## Selection of a crystal by mean nearest-neighbour distance from crystals of space group P-3m1

Which of 12 crystals of space group P-3m1 has a mean nearest-neighbour distance of 2.2517 Å, within 0.0400 Å? We calculated the mean nearest-neighbour distance with MACE-MPA-0 in MACE, one candidate at a time. The mean atomic mass of each candidate is already known and is listed below.

```
candidate   mean atomic mass (u)
CoAgSn2                    101.1
CoRu                        80.0
GaAu2BiO4                   92.1
Ba3CaRu2O9                  53.2
Cu2Pt3                     142.5
EuZn2As2                    86.5
YbLaAl2O6                   46.2
Cs2PdC2                     79.3
BaMg2Sb2                    85.9
GdScO3                      50.0
ZrTa2SiC2                   84.2
EuMg2Bi2                   123.7
```

Earlier results establish a tendency within crystals of space group P-3m1: those with a higher mean atomic mass mostly have a larger mean nearest-neighbour distance. The candidates were chosen with this in mind.

1. For EuMg2Bi2, the first candidate, the calculation yields 3.0407 Å.
2. Since the result is too high, Ba3CaRu2O9, whose mean atomic mass is lower at 53.2 u, was calculated next, giving 2.1700 Å.
3. With the value below the target, the search moved to Cs2PdC2, a crystal with a higher mean atomic mass (79.3 u), which gives 2.2509 Å.

This agrees with the target of 2.2517 Å within the tolerance, so this crystal is the one sought, identified after three runs.